Goal: find the share of Zn replaced by Cd at which Zn3WN4 (Pmn2_1) has a lattice parameter a of 7.03 Å, within 0.02 Å. We use r2SCAN calculations in VASP. Values are available at 0, 16.7, 66.7, 83.3 and 100 %. Other settings have no entries.

At 16.7 %, the first run gives 6.59 Å. The result is below the target. A second run at 83.3 % shows the direction. It gives 6.97 Å. A linear estimate from the last two runs gives about 94 %. We run at the nearest setting, 100 %, and get 7.02 Å. This matches the target of 7.03 Å within the tolerance. The search stops after three runs.